## Finding the strain along [0001] under uniaxial stress that gives Zn2TeSe (P3m1) a target minimum direct gap

Which strain along [0001] under uniaxial stress brings the minimum direct gap of Zn2TeSe (P3m1) to 0.764 eV, within 0.008 eV? The answer is sought with PBE+D3(BJ) in SIESTA. The structures used here had first been relaxed with r2SCAN. Calculations are available only at the following settings: -3.6, -2.4, -1.2 and 0 %.

We start at 0 % and obtain 0.710 eV. The opening run took the outermost setting and fell short of the target. This leaves a single direction open. Moving to −2.4 % gives 0.824 eV. The linear estimate from the last two runs is about −1.1 %. We take −1.2 %, the nearest setting available, and obtain 0.767 eV. Here the result meets the tolerance, and the search ends.